For Cr2C (P-3m1), the biaxial strain in the plane normal to [001] giving a volume per atom of 9.72 Å³, within 0.03 Å³, was sought. The runs used PBEsol in the unnamed code. Runs were available for -1.09, 0, +1, +1.52 and +4.27 %, and only for these.

At −1.09 %, the starting point, the result was 9.39 Å³. It is known that stretching a crystal usually gives it more volume. With the value too low, +1 % was chosen next and gave 9.66 Å³.

The straight line through the last two points crossed the target at about +1.46 %. At +1.52 %, the nearest setting, the result was 9.73 Å³. This was within the tolerance, and the search ended after three runs.